A screen of crystals that contain lead for a desired degree of spin polarisation near the Fermi level

Which of 8 crystals that contain lead reaches a degree of spin polarisation near the Fermi level of 65.2 %, within 2.0 %? To answer this, the degree of spin polarisation near the Fermi level is calculated with MS2 in VASP 6.6.1, one candidate after another. The geometries were not relaxed anew here, but taken from an earlier relaxation with PBEsol.

Each candidate's mean atomic mass is available beforehand and is given in the following table.

```
candidate              mean atomic mass (u)
MnGa2PbO6 (P-6m2)                        50
TiVCu3Pb3 (P4mm)                        114
LaFe2Pb2 (I4/mmm)                       133
Co3Pb2 (R-3m)                           118
ZrRuPb2O6 (Amm2)                         70
Fe3Pb2 (R-3m)                           116
LuFe2Pb2 (I4/mmm)                       140
MnCoPb (half-Heusler)                   107
```

Among crystals that contain lead, a higher mean atomic mass has mostly gone together with a lower degree of spin polarisation near the Fermi level in earlier results, which provides a guide for the search. The first crystal calculated is Fe3Pb2, which gives 19.4 %. Because the value is below the target, ZrRuPb2O6 is tried next, since its mean atomic mass of 70 u is lower. It returns 86.6 %. With the value too high, the next choice is MnCoPb, which has a higher mean atomic mass of 107 u and gives 64.6 %. It follows that this is the crystal being looked for, found after three runs.